Among 10 crystals that contain hafnium, one with a band gap of 2.8 eV within 0.1 eV is the goal. We compute the band gap candidate by candidate with PBE in CP2K 2026.2. All calculations start from structures that PBE+D3(BJ) had already relaxed. The known mean atomic mass of the candidates is collected in the following table.

```
candidate,mean atomic mass (u)
Hf3TiS8 (P2/m),70.0
HfNbSe4 (C2/m),97.9
ZrHfTe2Se2 (C2/m),113.8
HfVSe4 (C2/m),90.9
HfTaSe4 (C2/m),112.6
Zr4HfSe5S5 (P3m1),73.2
HfTiCl8 (P2),51.0
ZrHfSi2O8 (C2/m),37.8
ZrHf3S8 (P2/m),73.6
HfTaVSe6 (R3),98.2
```

Among crystals that contain hafnium, a higher mean atomic mass mostly goes with a smaller band gap, as earlier results show. The search uses this to pick candidates. For the first candidate, HfNbSe4, the calculation gives 0.0 eV. Since the value is too low, the search moves to ZrHfSi2O8, whose mean atomic mass is lower at 37.8 u. Its result is 2.7 eV. The search therefore ends with this crystal, after two runs.